At which biaxial strain in its plane does the film height of HfSe2 (single layer) come to 3.17 Å, within 0.01 Å? Calculations with PBEsol in Quantum ESPRESSO 7.5 answer this. Calculations can be carried out for -0.8, 0, +0.8 and +1.6 % only, and at no other setting.

Run 1 at 0 %: 3.14 Å. Since the result falls short of the target and a single point gives no direction, a probe at +1.6 % follows. It returns 3.09 Å. The last two runs, joined by a straight line, give an estimate of about −0.96 %. The next run is at −0.8 %, the nearest setting available, and gives 3.17 Å. The result meets the target of 3.17 Å within tolerance. The search ends after three runs.